**Search over share of As replaced by P for a target lattice parameter b of AlGa4SbAs4 (Cm)**

Wanted is the share of As replaced by P at which the lattice parameter b of AlGa4SbAs4 (Cm) comes to 4.0936 Å, give or take 0.0080 Å. The answer comes from calculations with SevenNet-l3i5 in SevenNet. Runs are possible only at 0, 25, 50, 75 and 100 %.

The first run is at 100 % and gives 3.9782 Å. At the extreme setting of the first run, the value is too low. This leaves settings on one side only. The search moves to 75 %. It gives 4.0149 Å.

The linear estimate from the last two runs is about 21 %. The next run uses the nearest available setting, 25 %, and gives 4.0911 Å. This meets the target of 4.0936 Å. The search took three runs.